We look for the strain along a shortest lattice vector under uniaxial stress at which V2O5 (single layer) has a mean nearest-neighbour distance of 1.6875 Å, within 0.0005 Å, and run PET-OMAD-S+D3(BJ) calculations in UPET to find it. Only -1.2, 0, +1.2 and +2.4 % are available as settings for the runs.

We start at +1.2 % and get 1.6907 Å. With the value too high, we turn to 0 %, because stretching a crystal usually moves its atoms apart. This run gives 1.6875 Å. This lies within the tolerance, so the search stops here after two runs.